For InCuCl4 (P2/m), the pressure is varied until the calculated band gap equals 2.623 eV within 0.010 eV. All runs use GLLB-SC in GPAW 26.7.0. The geometries were taken from an earlier relaxation with PBE+D3(BJ). Calculations are available only at the following settings: 0, 2, 4 and 8 GPa.

The starting point is 8 GPa. The result there is 2.845 eV. With the first run at the limit of the range giving too high a value, the remaining settings all lie on one side of it. Of these, 4 GPa is taken next. The result is 2.728 eV.

A straight line through the last two runs reaches the target at about 0.4 GPa. The nearest available setting is 0 GPa, which gives 2.623 eV. This is within the tolerance of the target, and the search ends.

For reference, the complete set of runs is tabulated below in the sequence in which they were carried out.

```
pressure (GPa)	band gap (eV)
8	2.845
4	2.728
0	2.623
```